### Finding the thickness of a film with (110) faces that gives CoMoSi (half-Heusler) the surface energy we want

Our goal here is a surface energy of 1.998 J/m² for CoMoSi (half-Heusler), within 0.010 J/m². We vary the thickness of a film with (110) faces and calculate each setting with PBE in Quantum ESPRESSO 7.5. We can only run calculations at 3.9, 5.9, 7.8 and 9.8 Å, so those are the settings we have to work with.

We start at 9.8 Å and get 1.842 J/m².
Starting at an end of the range, we get a value that is too low. That leaves one direction to search in. 5.9 Å comes next and gives 2.000 J/m².
We now hit 1.998 J/m² within the tolerance, which finishes the search after two runs.